Here we search for the strain along [0001] under uniaxial stress that gives Cu (hcp) a minimum optical phonon frequency of 104.4 cm⁻¹, within 0.8 cm⁻¹. Each run is a calculation with PBEsol in VASP 6.6.1. Only the settings -1.6, -0.8, 0, +0.8 and +1.6 % can be used for the runs, so we have to pick from this list.

The first run, at -1.6 %, gives 116.5 cm⁻¹. Here is what we know so far: the first run used the end of the range, and its value is too high. The remaining settings all lie on one side of it. Trying -0.8 % next, we get 112.2 cm⁻¹. A straight line through the last two runs reaches the target at about +0.65 %. The nearest setting available is +0.8 %, and it gives 104.2 cm⁻¹. Good, that lies within the tolerance of the target value. The search ends here.

To sum up, this table shows each run we made, in the same order as in the text.

```
strain (%),min. optical phonon at Γ (cm⁻¹)
-1.6,116.5
-0.8,112.2
0.8,104.2
```